The task is to find, among 13 crystals that contain silicon, one with a density of 3.26 g/cm³ to within 0.10 g/cm³. Candidates are calculated one by one with PBE+D3(BJ) in ABINIT 10.8.3.

For all candidates the mean atomic mass is available in advance:

```
candidate    structure  mean atomic mass (u)
SiC            WC type                  20.0
SiC           P6_3/mmc                  20.0
SiS2             I-42d                  30.7
BaSiN2            P3m1                  48.4
MgAl2SiO6        P-3m1                  20.2
Cs2SiF6          Fm-3m                  45.3
SiC        zinc blende                  20.0
SiGeN2            P3m1                  32.2
SiO2            rutile                  20.0
SiPbN2            P3m1                  65.8
SiCO4             Cmmm                  17.3
SiSe2             Ibam                  62.0
CdSiCS            P3m1                  46.1
```

For crystals that contain silicon, earlier calculations indicate that the density is mostly higher where the mean atomic mass is higher. The selection of candidates follows this trend.

The first candidate is BaSiN2, with a density of 5.12 g/cm³. With the result above the target, MgAl2SiO6 follows, having a mean atomic mass of 20.2 u, which is lower. Its result is 3.31 g/cm³. That result is within the tolerance, and this crystal is therefore the one sought.